**Finding the share of O replaced by H that gives Ba2TaFeO6 (P4/mmm) its desired lattice parameter c**

Calculations with LDA, performed in VASP, are used to locate the share of O replaced by H at which Ba2TaFeO6 (P4/mmm) has a lattice parameter c of 7.984 Å, within 0.010 Å. Within this study, a crystal can be computed at 0, 4.17, 8.33 and 16.67 % only.

A first calculation at 8.33 % yields 7.874 Å. The value falls short of the target. Since one point alone gives no direction, a further run follows at 0 %, yielding 8.021 Å.

With the target enclosed by the runs at 0 % and 8.33 %, the search continues at 4.17 % and obtains 7.981 Å. That is close enough to the target of 7.984 Å, so the search stops after three runs.